Calculations with PBEsol in VASP were used to find the biaxial strain in the (110) plane giving BaSrHf2O6 (P4/mmm) a strain normal to the plane of 1.10 %, within 0.20 %. Runs were possible only at the following settings: -3, -1.5, +1.5 and +3 %.

The search began at +1.5 %, which gave -1.00 %. The value so far was too low. Since a crystal that is stretched in a plane usually gets thinner across it, the next run used -1.5 %, which gave 1.03 %. The value lay within the tolerance, which ended the search.